For CdSe (zinc blende), the question is which biaxial strain in the (111) plane brings the density to 5.42 g/cm³, within 0.01 g/cm³. This is answered by calculations with PBE+D4 in CP2K 2026.2. Runs are limited to -1.5, -0.75, 0, +0.75 and +1.5 %, and no intermediate settings are available.

The first run, at 0 %, gives 5.51 g/cm³. So far the value is too high. It is known that stretching a crystal usually lowers its density. The search therefore moves to +0.75 %, which gives 5.46 g/cm³.

Drawing a straight line through the two most recent points gives about +1.35 % for the target. The closest setting we can use is +1.5 %, and it yields 5.42 g/cm³. This lies within the tolerance, and the search is complete after three runs in total.